We search 10 films with (100) faces that contain palladium for a crystal whose work function is 4.705 eV to within 0.040 eV. Each candidate is calculated separately with PBE, using GPAW. Earlier calculations provide the mean nearest-neighbour distance of all candidates, listed here.

```json
[
  {"candidate": "Na4PdPtAs4(100)", "crystal structure": "C2/m", "film": "20.4 Å", "mean nearest-neighbour distance (Å)": 2.7270},
  {"candidate": "TaPd3(100)", "crystal structure": "I4/mmm", "film": "7.9 Å", "mean nearest-neighbour distance (Å)": 2.6625},
  {"candidate": "PdIrGe(100)", "crystal structure": "P4/nmm", "film": "5.8 Å", "mean nearest-neighbour distance (Å)": 2.4825},
  {"candidate": "Co3PdGe4(100)", "crystal structure": "C2/m", "film": "11.6 Å", "mean nearest-neighbour distance (Å)": 2.3998},
  {"candidate": "SrPd2As2(100)", "crystal structure": "P4/nmm", "film": "4.5 Å", "mean nearest-neighbour distance (Å)": 2.6211},
  {"candidate": "Pd2SiGe(100)", "crystal structure": "Pmma", "film": "4.9 Å", "mean nearest-neighbour distance (Å)": 2.4941},
  {"candidate": "Pd2PbAs2(100)", "crystal structure": "P4/nmm", "film": "6.6 Å", "mean nearest-neighbour distance (Å)": 2.5899},
  {"candidate": "PdPtSi2(100)", "crystal structure": "Pmn2_1", "film": "3.6 Å", "mean nearest-neighbour distance (Å)": 2.4363},
  {"candidate": "NiPdGe2(100)", "crystal structure": "Pmn2_1", "film": "3.6 Å", "mean nearest-neighbour distance (Å)": 2.4756},
  {"candidate": "CoPdAs(100)", "crystal structure": "Pnma", "film": "13.0 Å", "mean nearest-neighbour distance (Å)": 2.3887}
]
```

The choice is guided by earlier results for films with (100) faces that contain palladium, in which a larger mean nearest-neighbour distance mostly goes with a smaller work function.

1. We start with PdIrGe(100), which gives 4.860 eV.
2. Since the result is above the target, the next candidate should have a larger mean nearest-neighbour distance. We choose Pd2SiGe(100) (2.4941 Å), which gives 4.674 eV.

With this result inside the tolerance, the search stops here, after two runs.